We search 8 crystals with the Heusler structure that contain cobalt for a density of 8.9 g/cm³, within 0.1 g/cm³, calculating one candidate at a time with r2SCAN in the unnamed plane-wave code. The mean atomic mass of each candidate is already known and is listed below.

| candidate | mean atomic mass (u) |
|---|---|
| Al2CoIr | 76.28 |
| FeCo2Si | 50.45 |
| MnAlCo2 | 49.95 |
| AlFeCo2 | 50.17 |
| LiSc2Co | 38.95 |
| GaFeCo2 | 60.86 |
| TiBeCo2 | 43.69 |
| InFeCo2 | 72.13 |

Earlier results for crystals with the Heusler structure that contain cobalt show that those with a higher mean atomic mass mostly have a higher density. This trend guides the choice of candidates.

For the first candidate, Al2CoIr, the density comes out as 10.2 g/cm³. This is too high, so a crystal with a lower mean atomic mass is next: InFeCo2, with a mean atomic mass of 72.13 u. It gives 9.1 g/cm³. The result exceeds the target. The next candidate therefore has a lower mean atomic mass: GaFeCo2 (60.86 u), which gives 8.9 g/cm³. With a result inside the tolerance, this is the crystal sought, found after three runs.